### Finding the right biaxial strain in the (010) plane for a chosen density in W6Mo (Fmmm)

At what biaxial strain in the (010) plane does the density of W6Mo (Fmmm) reach 17.762 g/cm³, to within 0.040 g/cm³? Calculations with EAM in LAMMPS 22 Jul 2025 answer the question. Any answer has to come from a short list, since runs are available at -2, -1, 0, +1 and +2 % and nowhere in between.

At 0 %, the starting point, the result is 17.949 g/cm³. Because stretching a crystal usually lowers its density, a value that is too high points towards +1 %. Running that setting yields 17.736 g/cm³. That is within the tolerance, so the search stops here.